This section looks for the biaxial strain in its plane at which the mean nearest-neighbour distance of CrAsS4 (single layer) is 2.222 Å, within 0.001 Å. All runs use r2SCAN in VASP. The accessible settings are limited to 0, +0.75, +1.5 and +2.25 %, and no intermediate values can be run.

At 0 %, the first run gives 2.213 Å. So far the result is too low, and stretching a crystal usually moves its atoms apart. This points to +0.75 % as the next setting, which yields 2.216 Å. Drawing a straight line through the last two results points to about +2.25 %. At +2.25 %, the nearest setting available, the result is 2.222 Å. That result lies within the tolerance, so the search stops here after three runs.